At which pressure does the band gap of GeO2 (rutile) come to 4.7 eV? The tolerance is 0.1 eV. Runs are done with PBE0@PBE in GPAW 26.7.0. Structures come from an earlier relaxation with PBEsol. The choice is limited to 0, 3, 6 and 9 GPa. Runs at other settings are not possible.

Starting point: 0 GPa. Result: 4.2 eV. Run one was at an extreme setting. The value was below the target. Only one direction is left to search. 3 GPa was tried next. Result: 4.3 eV. Right direction, too short a step. Next: 9 GPa. Result: 4.7 eV. This is close enough. The search is complete after three runs.

Each run from the steps above is listed here. The order is the order of the runs.

```
pressure (GPa)  band gap (eV)
0                         4.2
3                         4.3
9                         4.7
```